The aim is to find the strain along [001] under uniaxial stress at which LaH2 (fluorite) has a volume per atom of 15.13 Å³ to within 0.01 Å³, using PBE in SIESTA. The settings open to us are limited to -0.75, 0, +0.75 and +1.5 %.

A first calculation at 0 % yields 15.17 Å³.

The current value is too high. As stretching a crystal usually gives it more volume, -0.75 % is the sensible next step, and it gives 15.13 Å³. That is within the tolerance of the target, so the search stops here.